Finding the pressure that gives Ga3InSe2S2 (P3m1) a chosen change in volume per atom

The change in volume per atom of Ga3InSe2S2 (P3m1) is to be brought to −8.93 %, within 0.30 %, by choosing the pressure. PBE+D3(BJ) calculations in VASP are used. Runs can be made at 1, 2, 3 and 4 GPa only.

A first calculation at 1 GPa yields −2.94 %. A result that is too high at an extreme setting leaves settings on one side only. The search therefore continued with 3 GPa. This run gave −7.20 %. A linear estimate from the last two runs puts the target near 3.8 GPa. The closest setting is 4 GPa, which gives −8.91 %. The result lies within the tolerance. No further runs were needed.